Which share of W replaced by Cr brings the lattice parameter c of WMo2 (CdI2 type) to 2.7210 Å, within 0.0008 Å? The answer is sought with r2SCAN in VASP 6.6.1. Calculations are available only at the following settings: 0, 11.11, 16.67 and 25 %.

At 11.11 %, the result is 2.7273 Å. This is too high, and one run does not show which way to go. A second run at 0 % gives 2.7371 Å. The last two runs, joined by a straight line, point to about 18.3 %. The run at 16.67 %, the nearest setting, gives 2.7260 Å. A straight line through the last two runs reaches the target at about 24.2 %. The nearest available setting is 25 %, which gives 2.7215 Å. Here the result meets the tolerance, and the search ends.

The following table summarises each of these runs in the order in which they were made.

| share replaced (%) | c (Å) |
|---|---|
| 11.11 | 2.7273 |
| 0 | 2.7371 |
| 16.67 | 2.7260 |
| 25 | 2.7215 |